For Zr2Ti2NbN5 (Immm), where does the lattice parameter b hit 4.390 Å, to within 0.004 Å, as we vary the pressure? We find out with PBEsol in VASP. We're limited here, because the only settings available for a run are 0, 4, 8 and 16 GPa.

First we try 0 GPa. That gives 4.408 Å.

What we have so far is too high. Physics helps here: pressure usually shortens the lattice parameters. Following that, the next setting is 8 GPa, and it gives 4.369 Å.

Drawing a straight line through the last two points puts the target near 3.7 GPa, so we go to 4 GPa, the closest available setting, and get 4.388 Å.

So we have hit the target of 4.390 Å within the tolerance, and it took three runs in total.